Matching a wanted volume per atom in Ru (hcp) by changing the pressure

At what pressure does Ru (hcp) reach a volume per atom of 13.562 Å³, to within 0.030 Å³? I run GFN1-xTB calculations in tblite 0.8.0 to answer that. The available runs cover 0, 3, 6 and 9 GPa, with nothing in between.

The first run, at 3 GPa, gives 13.879 Å³. At this point the result is too high, and pressure lowers the volume per atom. That points to 9 GPa, and the run there gives 13.548 Å³. That is within the tolerance, and the search stops here.